Using MEAM in LAMMPS 22 Jul 2025, we calculate the mean nearest-neighbour distance of 11 crystals that contain nickel one at a time until one comes to 2.505 Å, within 0.004 Å.

For every candidate we already know the mean atomic mass, given in the following table.

```
candidate     structure  mean atomic mass (u)
MnFeNi6          P4/mmm                  57.9
MnFeCo3Ni3        P-4m2                  58.0
Ni2Pd         CdI2 type                  74.6
MnFe2CoNi8         C2/m                  57.9
CrFeNi2            P4mm                  56.3
MnCoNi2           F-43m                  57.8
Mn2Fe4CoNi         Pmmm                  56.4
Al2CoNi            Pmma                  42.9
MnFe3Ni4         I4/mmm                  57.2
NiPt3        Cu3Au type                 161.0
MnFe2Co4Ni5        Pmm2                  58.0
```

Previous results for crystals that contain nickel point to a simple trend, in which those with a higher mean atomic mass mostly also have a larger mean nearest-neighbour distance. The choice of candidates follows this trend.

1. We start with Mn2Fe4CoNi, which gives 2.464 Å.
2. To bring the result up, we choose Ni2Pd, whose mean atomic mass is higher at 74.6 u. The calculation gives 2.546 Å.
3. Too high, so we move to a lower mean atomic mass and try MnCoNi2 (57.8 u). Its result is 2.447 Å.
4. That is too low, so next comes a crystal with a higher mean atomic mass: MnFeCo3Ni3, whose mean atomic mass is 58.0 u. It gives 2.505 Å.

With this result inside the tolerance, the search has found its crystal after four runs.